The aim is to find the strain along [001] under uniaxial stress at which the volume per atom of AlAgB4C4 (P2/m) reaches 9.384 Å³, to within 0.005 Å³. Calculations with PET-OMAD-S in UPET are used for this. The available settings are limited to -1, -0.5, 0, +0.5 and +1 %.

A first run at 0 % yields 9.446 Å³.
Because stretching a crystal usually gives it more volume, a value that is too high points towards −1 %. That setting yields 9.387 Å³.
This is within the tolerance, so the search ends.